Using MACE-MPA-0 in MACE, candidates from 12 crystals of space group P4/mmm are calculated one after another to find a Debye temperature of 238.27 K, within 20.00 K. The following table gives the mean atomic mass of each candidate, which is already known.

| candidate | mean atomic mass (u) |
|---|---|
| InCu6Sn | 76.9 |
| LiMg6InO8 | 24.7 |
| Ti2CuRu | 65.1 |
| Al2CoCu | 44.1 |
| TiAlN2 | 25.7 |
| Hf3NbO8 | 63.0 |
| AlRuBi2O6 | 64.2 |
| LaSc2S4Br | 54.6 |
| Sc2CoPb | 89.0 |
| TaNbRu2 | 119.0 |
| TiTaGe2 | 93.5 |
| Li2PbAsN | 62.0 |

In earlier results for crystals of space group P4/mmm, the Debye temperature is mostly lower where the mean atomic mass is higher. This is used to choose the next candidate.

For InCu6Sn, the first candidate, the Debye temperature comes out as 288.99 K. This is too high, so a crystal with a higher mean atomic mass is next: Sc2CoPb, with 89.0 u. It gives 250.11 K. That value lies close enough to 238.27 K, and this crystal ends the search after two runs.